This section searches 10 crystals that contain gallium for a band gap of 2.46 eV within 0.10 eV, calculating one candidate after another with WC in SIESTA. The geometries were taken from a prior relaxation with PBEsol.

Known mean atomic mass of the candidates:

| candidate | structure | mean atomic mass (u) |
|---|---|---|
| Al3Ga5N8 | P3m1 | 34 |
| GaCuSe2 | P3m1 | 73 |
| AlGa7P8 | P3m1 | 48 |
| GaAu4Pb | R3 | 177 |
| Al2GaAs3 | P3m1 | 58 |
| AlGa2PN2 | P3m1 | 38 |
| CaGa2As2 | P2_1/c | 66 |
| AlGaO3 | R3c | 29 |
| GaCuS2 | P3m1 | 49 |
| GaCuO2 | P3m1 | 41 |

Among crystals that contain gallium, a higher mean atomic mass has in earlier results mostly gone with a smaller band gap. The choice of candidates follows this rule. Run 1: AlGa2PN2, 0.00 eV. Since the value lies below the target, AlGaO3 is chosen for its lower mean atomic mass of 29 u. It yields 3.85 eV. From a straight line through the two latest results, the mean atomic mass sought is about 32 u, so Al3Ga5N8, whose mean atomic mass of 34 u is nearest among those remaining, is calculated next. It gives 2.52 eV. The tolerance is met, and this crystal is the one looked for. The search took three runs.